### Shear strain between [001] and [010] as a handle on the minimum direct gap of BaTiO3 (Amm2)

The question here is which shear strain between [001] and [010] brings the minimum direct gap of BaTiO3 (Amm2) to 4.32 eV, with a tolerance of 0.02 eV. The runs were done with HSE06 in the unnamed plane-wave code. Runs are possible only at the following settings: 0, +1.8, +3.6 and +5.4 %.

Starting at 0 %, we get 4.38 eV. An extreme setting was used first, and the result was too high. The remaining candidates all lie on one side of it. Next is +3.6 %, with a result of 4.21 eV. From the last two runs, a linear estimate places the target at about +1.3 %. At +1.8 %, the nearest available setting, we obtain 4.31 eV. This is within the tolerance, so the search ends here.